### Volume per atom of Si5GeN8 (Pm) as a function of strain along [001] under uniaxial stress

For Si5GeN8 (Pm), the aim is a volume per atom of 10.83 Å³ within 0.01 Å³, reached by varying the strain along [001] under uniaxial stress. The runs use PBE in VASP. Runs can be carried out at -2.25, -1.5, -0.75 and 0 %, and at no other setting.

A first calculation at -1.5 % yields 10.87 Å³. It is known that stretching a crystal usually gives it more volume. As the result so far is too high, the search moves to -2.25 %, where the value is 10.83 Å³. The result therefore matches the target of 10.83 Å³ within the tolerance, and no further runs are needed.